**What pressure gives CoBC (P-6m2) the density we are after**

To find the pressure at which CoBC (P-6m2) has a density of 5.988 g/cm³ (within 0.008 g/cm³), I did a series of PBE runs with GPAW 26.7.0. Bear in mind that the only settings available for runs are 0, 1.5, 3 and 6 GPa.

Starting at 0 GPa, I obtained 5.818 g/cm³. Because pressure raises the density, a value that is too low tells you which side of the range to search. I therefore went to 3 GPa and got 5.904 g/cm³. Drawing a straight line through the last two results gives about 5.9 GPa for the target. The closest setting I could use was 6 GPa, and there the result was 5.984 g/cm³. That falls within the tolerance, so no further runs were needed.